The task is to find the strain along [001] under uniaxial stress that brings the density of TiW (Cmmm) to 11.742 g/cm³, within 0.008 g/cm³. Calculations with PBE in CP2K answer it. At present the workflow accepts just the settings 0, +1.2, +2.4 and +3.6 %.

At +2.4 %, the first calculation yields 11.796 g/cm³. The result so far is too high. Since stretching a crystal usually lowers its density, the search moves to +3.6 %, which gives 11.738 g/cm³. This falls within the tolerance, which completes the search in two runs. An interpolation between the runs puts the exact value of 11.742 g/cm³ at about +3.52 %.